The aim was to find the biaxial strain in the (100) plane at which the transverse speed of sound of MgZnO2 (P-4m2) reached 3.173 km/s, within 0.009 km/s. This was determined by calculations with PBEsol in Quantum ESPRESSO 7.5. The available settings were limited to -1.6, -0.8, 0, +0.8 and +1.6 %, and no runs were made at other values.

Starting at 0 %, the calculation returned 3.135 km/s. The result fell short of the target, but one run alone did not indicate the direction. A second run at +0.8 % gave 3.173 km/s. This was within the tolerance, and the search ended.